This brief records a search among 13 crystals that contain selenium for a minimum direct gap of 0.490 eV (tolerance 0.040 eV). Each candidate is calculated in turn with the unnamed code at the r2SCAN+D4 level. The crystal structures had been relaxed beforehand with PBE+D3(BJ).

For all candidates, the mean atomic mass is available in advance, as follows.

<table>
<tr><th>candidate</th><th>mean atomic mass (u)</th></tr>
<tr><td>GaSb3Te2Se4 (Cm)</td><td>100.61</td></tr>
<tr><td>Ga8Se7S (Cm)</td><td>71.42</td></tr>
<tr><td>Al8Se7S (Cm)</td><td>50.04</td></tr>
<tr><td>GaInSe2 (Pm)</td><td>85.62</td></tr>
<tr><td>As2Se3 (C2/m)</td><td>77.35</td></tr>
<tr><td>InBi3Te3Se3 (R3m)</td><td>136.15</td></tr>
<tr><td>In6Se5S (Cm)</td><td>92.99</td></tr>
<tr><td>CdSe5 (Pmn2_1)</td><td>84.54</td></tr>
<tr><td>BiSb3Te5Se (R3m)</td><td>129.12</td></tr>
<tr><td>GaInSeS (P-6m2)</td><td>73.89</td></tr>
<tr><td>Ga6Se5S (Cm)</td><td>70.44</td></tr>
<tr><td>GaIn3Se4 (P3m1)</td><td>91.26</td></tr>
<tr><td>In8Se7S (Cm)</td><td>93.96</td></tr>
</table>

Among crystals that contain selenium, a higher mean atomic mass has in earlier results mostly gone together with a smaller minimum direct gap. The search makes use of this tendency.

For the first candidate, In8Se7S, the minimum direct gap comes out as 0.749 eV.

The last value being too high, GaSb3Te2Se4 follows, with a higher mean atomic mass of 100.61 u. It returns 0.511 eV.

This crystal therefore meets the requirement, and the search concludes after two runs.